## Finding a crystal with a target surface energy among films that contain arsenic

This search targets a surface energy of 0.36 J/m² (within 0.04 J/m²) among 13 films that contain arsenic. I calculate candidates one by one with PBEsol in VASP. The mean nearest-neighbour distance of each candidate is known from earlier calculations and is listed in the table below.

| candidate | crystal structure | film | mean nearest-neighbour distance (Å) |
|---|---|---|---|
| Al4SbAs2P(11-20) | R3m | 8.1 Å | 2.43 |
| Ga2InAsP2(010) | Cm | 8.0 Å | 2.38 |
| In5SbAs4(11-20) | R3m | 4.4 Å | 2.61 |
| Ga2In3As2P3(11-20) | R3m | 8.2 Å | 2.44 |
| LiCoAs(001) | P4/nmm | 12.1 Å | 2.43 |
| Al2BAs3(010) | Imm2 | 5.7 Å | 2.25 |
| SrFe2As2(101) | I4/mmm | 7.4 Å | 2.43 |
| Ga3In2As5(11-20) | R3m | 8.2 Å | 2.49 |
| Ir2SbAsS2(001) | P2_1 | 17.7 Å | 2.38 |
| In2SbAs(11-20) | P3m1 | 8.9 Å | 2.67 |
| Co2SbAsSe2(001) | P2_1 | 11.6 Å | 2.33 |
| AlIn2Sb2As(11-20) | P3m1 | 11.1 Å | 2.63 |
| Ga3SbAsP(11-20) | P3m1 | 8.1 Å | 2.42 |

I guide the selection by a trend seen in earlier results for films that contain arsenic: a larger mean nearest-neighbour distance mostly comes with a lower surface energy.

SrFe2As2(101) is calculated first and gives 1.37 J/m². With the result above the target, I move to In2SbAs(11-20), whose mean nearest-neighbour distance of 2.67 Å is larger. The calculation gives 0.38 J/m². This crystal is the one sought, as its value is close enough to 0.36 J/m² to meet the tolerance.